For Mg2Cd2I5Cl3 (single layer), the question is which biaxial strain in its plane gives a band gap of 2.23 eV within 0.01 eV. Each run is a PBEsol calculation in GPAW. The answer is limited to the computed settings, which are 0, +1, +2 and +4 %.

At +4 %, the starting point, the result is 2.33 eV.

A value above the target at the end of the range leaves only one direction open. The run with +2 % comes next and gives 2.23 eV.

This meets the target: at +2 % the result is 2.23 eV, after two runs.